Target elastic constant C13 within a group of crystals of space group I4_1md

This entry searches 8 crystals of space group I4_1md for one with an elastic constant C13 of 80.0 GPa, within 4.0 GPa. Candidates are calculated one by one with SevenNet-0 in SevenNet 0.13.0.

Volume per atom for each candidate, from earlier calculations:

| candidate | volume per atom (Å³) |
|---|---|
| MoAs | 16.4 |
| FeMoB2 | 9.4 |
| RuWO4 | 11.5 |
| NbN | 11.1 |
| NbAs | 18.0 |
| LaAuSi | 23.5 |
| NbP | 16.2 |
| TiMoB2 | 10.4 |

For crystals of space group I4_1md, earlier results indicate that the elastic constant C13 is mostly lower where the volume per atom is larger. The search uses this to decide which candidate to try. MoAs is calculated first. It gives 134.8 GPa. Too high. Next is a crystal with a larger volume per atom, LaAuSi at 23.5 Å³. Result: 79.2 GPa. This is the one that was looked for, with the target of 80.0 GPa met.